Density of Ba2HfS4 (I4/mmm) as a function of biaxial strain in the (001) plane

At which biaxial strain in the (001) plane does the density of Ba2HfS4 (I4/mmm) reach 5.11 g/cm³, within 0.01 g/cm³? r2SCAN calculations in the unnamed plane-wave code are used to find out. Runs are available only at -2.25, -1.5, -0.75 and 0 %.

A first calculation at 0 % yields 4.99 g/cm³. Because stretching a crystal usually lowers its density, a value that is too low calls for a move toward -0.75 %. That run gives 5.05 g/cm³. From the last two runs, a straight line places the target at roughly -1.50 %, so the nearest available setting, -1.5 %, is run next and gives 5.11 g/cm³. The value falls inside the tolerance, and the search ends here.